The aim is to find the pressure at which the lattice parameter a of NaCNO (R3m) reaches 3.4595 Å, to within 0.0200 Å. The lattice parameter a is calculated with r2SCAN in GPAW. Calculations are available only at the following settings: 0, 2.5, 5, 7.5 and 10 GPa.

The first run, at 10 GPa, gives 3.2219 Å. It is known that pressure usually shortens the lattice parameters. With the current value too low, the next run therefore uses 5 GPa and returns 3.3580 Å. The last step went the right way but not far enough, so the next run is at 0 GPa. It gives 3.5766 Å. A straight line through the last two runs reaches the target at about 2.7 GPa. The nearest available setting is 2.5 GPa, which gives 3.4508 Å. The result agrees with the target of 3.4595 Å within the tolerance, so the search stops here.